Problem: find the share of Si replaced by Ge at which the lattice parameter a of Mg2Si (antifluorite) reaches 6.347 Å within 0.002 Å. The lattice parameter a is calculated with PBEsol in Quantum ESPRESSO. Calculations are available only at the following settings: 0, 25, 50, 75 and 100 %.

Starting at 0 %, the result is 6.324 Å.

With 25 %, the next run gives 6.332 Å. This setting was chosen because the first run, made at the outermost available setting, gave a value below the target, which leaves settings on one side only.

A straight line through the two most recent runs puts the target at roughly 72 %. The next run uses 75 %, the closest possible setting, and yields 6.352 Å.

Since the target is bracketed by the runs at 25 % and 75 %, an intermediate setting, 50 %, is tried next. It gives 6.341 Å.

No available setting meets the tolerance. The target 6.347 Å lies between the results for 50 % and 75 %, which are neighbouring settings, but neither result is close enough. The closer of the two is 75 %, with 6.352 Å. Linear interpolation between the two results reaches the target at about 64 %.

All runs described above are listed below in the order in which they were made.

| share replaced (%) | a (Å) |
|---|---|
| 0 | 6.324 |
| 25 | 6.332 |
| 75 | 6.352 |
| 50 | 6.341 |